Finding the biaxial strain in the (001) plane that gives Au4SnPbP4 (Amm2) a set volume per atom

Which biaxial strain in the (001) plane gives Au4SnPbP4 (Amm2) a volume per atom of 21.203 Å³, within 0.030 Å³? Each run is a MACE-MPA-0 calculation in MACE. Runs are limited to -2.25, -1.5, -0.75 and 0 %.

Starting at 0 %, the result is 21.431 Å³.

So far the result is too high. Because stretching a crystal usually gives it more volume, the search moves to -1.5 %. The result there is 21.014 Å³.

Drawing a straight line through the last two results gives about -0.82 %. -0.75 % is the nearest setting and yields 21.221 Å³.

This meets the target within the tolerance, and no further runs are needed.